The task is to find the share of Al replaced by Cu at which Al (fcc) has a volume per atom of 16.35 Å³, within 0.20 Å³, using PET-OMat-S calculations in UPET 0.3.1. The search is confined to 0, 25, 50, 75 and 100 %, as these are the only settings at which runs can be made.

To begin with, a calculation at 50 % yields 13.34 Å³.
Too low, then. To learn which way the value moves, a second calculation at 25 % follows, and it yields 15.04 Å³.
Going by a straight line through the last two runs, the target should be near 6 %. The nearest setting, 0 %, produces 16.43 Å³.
Close enough: the search is complete.